We search 8 crystals of space group I-42m for a lattice parameter a of 5.742 Å, within 0.020 Å, running vdW-DF3-opt1 in Quantum ESPRESSO 7.5 on a single candidate at each step.

We already know the mean atomic mass of each candidate. The values follow.

| candidate | mean atomic mass (u) |
|---|---|
| BaSrZr2O6 | 50.3 |
| InCd2CuS4 | 66.4 |
| Cu3SbSe4 | 78.5 |
| Cu3SbS4 | 55.1 |
| AgAu2PSe4 | 106.1 |
| Cu3SbTe4 | 102.8 |
| Li2AgPSe4 | 58.6 |
| Zn2InCuS4 | 54.7 |

Earlier results for crystals of space group I-42m show that those with a higher mean atomic mass mostly have a larger lattice parameter a. This guides the choice of the next candidate. For the first candidate, Cu3SbS4, the calculation yields a lattice parameter a of 5.363 Å. To bring the result up toward the target, we choose a higher mean atomic mass: Cu3SbSe4 with 78.5 u, giving 5.647 Å. Too low, so we turn to Cu3SbTe4, whose mean atomic mass of 102.8 u is higher. It gives 6.064 Å. The search ends here without a match. The results so far and the search rule place the wanted crystal at mean atomic mass between 78.5 u and 102.8 u, but none of the untried candidates falls in that range. The closest result is that of Cu3SbSe4, at 5.647 Å.